Calculations with PBE+D3 in VASP 6.6.1 were made for one candidate after another, to find among 9 crystals with the zinc-blende structure one with a minimum direct gap of 0.57 eV within 0.10 eV.

Earlier calculations had already given the volume per atom of every candidate. These values were as follows.

<table>
<tr><th>candidate</th><th>volume per atom (Å³)</th></tr>
<tr><td>BP</td><td>11.570</td></tr>
<tr><td>ZnTe</td><td>28.449</td></tr>
<tr><td>AlP</td><td>20.530</td></tr>
<tr><td>CdSe</td><td>28.607</td></tr>
<tr><td>GaP</td><td>20.464</td></tr>
<tr><td>BN</td><td>5.910</td></tr>
<tr><td>AlSb</td><td>29.732</td></tr>
<tr><td>ZnSe</td><td>22.684</td></tr>
<tr><td>InP</td><td>25.900</td></tr>
</table>

Earlier results for crystals with the zinc-blende structure had shown that those with a larger volume per atom mostly had a smaller minimum direct gap. This guided the choice of candidates.

First, BP was calculated, giving 3.42 eV. A result that high called for a larger volume per atom. The next candidate, AlP, with a volume per atom of 20.530 Å³, gave 3.23 eV. Since the value was above the target, the search moved to a larger volume per atom with CdSe, at 28.607 Å³, which gave 0.57 eV. This crystal was the one sought, and no further candidates were examined.